Calculations with PBEsol in Quantum ESPRESSO are used to identify, among 14 films with (101) faces, a crystal with an electron affinity of 2.0 eV, within 0.1 eV. Candidates are taken one at a time. For each candidate, the mean nearest-neighbour distance has been determined in earlier calculations:

```
candidate,crystal structure,film,mean nearest-neighbour distance (Å)
Ba3In2O6(101),I4/mmm,4.1 Å,2.23
HfO2(101),P4_2/nmc,8.8 Å,2.08
BaRu2As2(101),I4/mmm,3.9 Å,2.59
Bi2SO2(101),I4/mmm,7.3 Å,2.29
Zr4HfO10(101),I4/m,8.5 Å,2.03
KLi3Mg4N4(101),–,"12 Å, K at the surface",2.14
Li3Mg4AgN4(101),–,"12 Å, Ag at the surface",2.11
Li3Mg4CuN4(101),–,"12 Å, Cu at the surface",1.99
InTe(101),I4/mcm,8.1 Å,2.87
ZrO2(101),P4_2/nmc,8.8 Å,2.07
In2CdSe4(101),I-42m,5.2 Å,2.60
LiMgN(101),–,"12 Å, Li at the surface",2.09
Sc2BiBrO4(101),P4/mmm,10.8 Å,2.12
ScAlN2(101),I4_1/amd,7.7 Å,1.97
```

Previous results for films with (101) faces show mean nearest-neighbour distance and electron affinity rising together in most cases, those with a larger mean nearest-neighbour distance having a larger electron affinity. This was used to direct the search. The search begins with Zr4HfO10(101), which gives 2.5 eV. The value exceeds the target. The next candidate therefore has a smaller mean nearest-neighbour distance: ScAlN2(101), at 1.97 Å, which gives 2.1 eV. Its value lies within the tolerance, and it is thus the crystal sought.